We want to find the pressure at which YPtSb (half-Heusler) has a band gap of 0.471 eV, to within 0.007 eV, using rSCAN calculations in VASP 6.6.1. Calculations are available only at the following settings: 0, 0.5, 1, 1.5 and 2 GPa.

We begin at 1 GPa and obtain 0.523 eV. This is too high, and from one run alone we cannot tell which way to go. A second run at 2 GPa gives 0.595 eV.

The last two runs, joined by a straight line, suggest about 0.28 GPa. We therefore try 0.5 GPa, the nearest available setting, which gives 0.486 eV. We are closer but not there yet, so the next run goes further, to 0 GPa. It yields 0.450 eV. Between 0 GPa and 0.5 GPa the result passes through 0.471 eV, but no available setting lies close enough to it. The best we can offer is 0.5 GPa, which gives 0.486 eV. If the results change linearly between the two settings, the target would be met at about 0.29 GPa.